This search examines 14 films that contain indium for a minimum direct gap of 1.19 eV, with a tolerance of 0.05 eV. Each candidate is calculated individually with PBEsol, using GPAW.

The table below lists the mean nearest-neighbour distance of the candidates, taken from earlier calculations.

```
candidate        crystal structure                    film  mean nearest-neighbour distance (Å)
AlIn3As2P2(010)                 Cm                  10.4 Å                                 2.47
In3SbAsP(010)                   Cm                   4.4 Å                                 2.56
GaInS2(100)                 Pmn2_1                   7.6 Å                                 2.40
GaIn2As3(100)                I-4m2                   4.2 Å                                 2.51
Ga2InAs3(11-20)               P3m1                   4.1 Å                                 2.45
In2TeS(100)                 Pmn2_1                   6.3 Å                                 2.60
KMg3In2Bi3(100)                  –  7 Å, In at the surface                                 3.01
AgInTe2(11-20)                P3m1                   6.8 Å                                 2.72
AlInAs2(11-20)                P3m1                  12.4 Å                                 2.49
InCuSeS(010)                    Cc                   4.0 Å                                 2.33
In3As2P(110)                C222_1                  11.4 Å                                 2.59
In3Sb2P(10-10)                   –  12 Å, P at the surface                                 2.67
In3AsP2(100)                 I-4m2                   8.4 Å                                 2.54
In2O3(0001)                 P3_121                   4.9 Å                                 2.03
```

Since earlier results for films that contain indium show a smaller minimum direct gap mostly where the mean nearest-neighbour distance is larger, the candidates are chosen with this in view.

The search begins with In3AsP2(100), which gives 1.08 eV. The value is below the target. A smaller mean nearest-neighbour distance is therefore sought, and AlInAs2(11-20) (2.49 Å) is calculated next, giving 1.15 eV. Accordingly, this is the crystal sought, and the search is concluded.